At what biaxial strain in its plane does the band gap of WMoSe2S2 (single layer) reach 1.53 eV, within 0.03 eV? Calculations with HSE06 in VASP 6.6.1 answer the question. The geometries used here were relaxed in advance with PBE. Runs were possible at a fixed set of values, namely 0, +0.8, +1.6 and +3.2 %.

A first run at 0 % returns 2.19 eV. Starting at one end of the range gave a value above the target. The search can now only go in one direction. It continues with +0.8 %. The result there is 2.06 eV.

Following a straight line through the last two points leads to about +4.06 %. The nearest setting on offer is +3.2 %, and it yields 1.54 eV. This meets the target closely enough, and the search ends.